Here the question is at what biaxial strain in its plane the minimum direct gap of PtSeS (single layer) comes to 1.53 eV within 0.02 eV, and it is answered by PBEsol calculations run in VASP. Only the settings 0, +1.2, +2.4 and +4.8 % were accessible in the calculations.

The search begins at +2.4 %, where the result is 1.46 eV. With the result too low and no direction yet known, a second calculation at 0 % gives 1.61 eV.

A linear estimate from the last two points puts the target near +1.3 %, so the next run is at +1.2 %, the closest available setting. It yields 1.54 eV. Since this is within the tolerance, no further runs are needed, and the search is complete after three runs.